Which of 13 crystals of three elements has a minimum direct gap of 1.373 eV, within 0.200 eV? To answer this, the minimum direct gap is calculated for one candidate at a time with PBE+D3(BJ) in CP2K.

Listed below is the mean atomic mass of each candidate, known before the search.

```
candidate	structure	mean atomic mass (u)
CsP4F13	I-4	28.0
KTlO2	R-3m	68.9
GaInS2	R3m	62.2
Mg2SnSe3	Immm	67.4
PbBi4Te7	P-3m1	161.4
NaAlH4	I4_1/a	9.0
BaCa3O4	C2/m	40.2
BaCd2P2	P-3m1	84.8
CsCuF2	R-3m	58.6
MgSn2O3	P2_1/m	51.6
CsPbBr3	cubic perovskite	116.0
Sr2SeO	R-3m	67.6
CdSnO3	Pnma	55.8
```

Previous results show a trend within crystals of three elements: a higher mean atomic mass mostly goes with a smaller minimum direct gap. The search uses this to choose.

1. The search starts with PbBi4Te7, whose minimum direct gap is found to be 0.309 eV.
2. Because the last result is too low, CsPbBr3 is chosen next for its lower mean atomic mass, 116.0 u. It yields 1.542 eV.

Since its value falls within the tolerance, this crystal is the one sought.